Which pressure gives YScAl2N4 (Cmmm) a band gap of 0.841 eV, to within 0.009 eV? We find out by calculating with PBE in VASP. We can only run calculations at 0, 4, 8, 12 and 16 GPa, so those are the settings we have to work with.

Our first try is at 12 GPa, and it comes out at 0.705 eV. That is too low, and one run doesn't tell us which way to go, so we try 8 GPa next, which gives 0.748 eV. The linear estimate from the last two runs puts the target at about -0.7 GPa. So we go to 0 GPa, the nearest setting we have, which gives 0.837 eV. That falls inside the tolerance around the target, and we are done after three runs.